Picking from crystals that contain aluminium the crystal closest to a target band gap

We look among 10 crystals that contain aluminium for one whose band gap is 1.828 eV, to within 0.200 eV. Each candidate is calculated separately with PBEsol in SIESTA 5.4.2. Known beforehand, the mean atomic mass of the candidates:

```
candidate          mean atomic mass (u)
CrAlRu2 (Heusler)                    70
AlWMo (I4mm)                        102
Ta2NbAlCo8 (C2/m)                    79
ScAlO3 (R32)                         24
Zn2AlCuS4 (I-42m)                    44
MnAl2Mo3 (P4mm)                      66
Sc3AlGa4O12 (R3)                     32
Y2AlGa3N6 (P1)                       42
AlGa2N3 (Imm2)                       35
Ti2Al6Mo (C222)                      39
```

In earlier results for crystals that contain aluminium, mean atomic mass and band gap mostly move in opposite directions: a higher mean atomic mass, a smaller band gap. That tells us where to look.

Starting with Y2AlGa3N6, we get a band gap of 2.366 eV. Above target. Next is Zn2AlCuS4, with a higher mean atomic mass of 44 u. Result: 1.919 eV. This is the crystal that was sought, with a value matching 1.828 eV.